This brief seeks the pressure that brings the lattice parameter a of Pb2SeS (R-3m) to 4.166 Å within 0.002 Å, using LDA in CP2K 2026.2. Runs can be performed only at 0, 0.5, 1 and 2 GPa.

First run: 4.177 Å at 0 GPa.

Current value: too high. As pressure usually shortens the lattice parameters, the search turns to 0.5 GPa, which returns 4.166 Å. This is within the tolerance, so the search ends.